Which of 15 crystals that contain strontium has an effective hole mass of 0.29 mₑ, within 0.04 mₑ? Candidates are calculated one at a time, using LDA in GPAW. Each candidate has a band gap from earlier calculations. These are listed below.

| candidate | structure | band gap (eV) |
|---|---|---|
| BaSr3Li4P4 | C2/m | 1.0 |
| BaSrTe2O6 | Pm | 1.9 |
| SrCa3Zn2W2O12 | P1 | 3.0 |
| SrSnS2 | P2_1/c | 1.0 |
| Sr2TaBiO6 | I4/m | 2.5 |
| SrAlGeH | P3m1 | 0.5 |
| NaSrP | P-62m | 1.2 |
| BaSrZrTiO6 | F-43m | 2.4 |
| BaSrTiSnO6 | Pmmm | 2.9 |
| BaSrTaAlO6 | F-43m | 3.6 |
| Ba2SrTi3O9 | P-3m1 | 1.8 |
| SrS | rock salt | 2.2 |
| SrCaMg4Sb4 | C2/m | 0.8 |
| BaSr2Zn3O6 | C2 | 2.3 |
| Sr3HfTi2O9 | P-3m1 | 2.3 |

For crystals that contain strontium, band gap and effective hole mass tend to rise together. Earlier results show a larger band gap mostly paired with a larger effective hole mass. This steers the choice.

1. The opening candidate, BaSrTe2O6, yields 0.59 mₑ.
2. The result exceeds the target. So the search moves to a smaller band gap, picking NaSrP (1.2 eV). The result is 0.29 mₑ.

This crystal meets the target of 0.29 mₑ. The search stops.